Our question is simple to state: what share of Pt replaced by Pd brings the density of YbPt5 (P6/mmm) to 12.92 g/cm³, to within 0.30 g/cm³? Calculations with r2SCAN in VASP 6.6.1 will tell us. Runs are available at 0, 20, 60, 80 and 100 % and at no other settings.

Starting at 80 %, the calculation returns 12.44 g/cm³. This falls short of the target. To find out which way to move, we make a second run at 60 %, which gives 13.79 g/cm³. None of the available settings gives a result within the tolerance. The target of 12.92 g/cm³ falls between the results for 60 % and 80 %, which are neighbours. The closest is 80 %, with 12.44 g/cm³. Linear interpolation between the two results suggests the target would be met at about 73 %.